Calculations with PBEsol, run in CP2K, are used here to find the biaxial strain in the (001) plane that brings the band gap of Na3ClO (Pm-3m) to 2.13 eV within 0.01 eV. The search is confined to 0, +0.5, +1 and +1.5 %, as these are the only settings at which runs can be made.

At 0 %, the starting point, the result is 2.16 eV. With the first run at a limit of the range and its value too high, the remaining candidates all lie on one side. Trying +0.5 % next gives 2.13 eV. That meets the target within the tolerance, so no further runs are needed.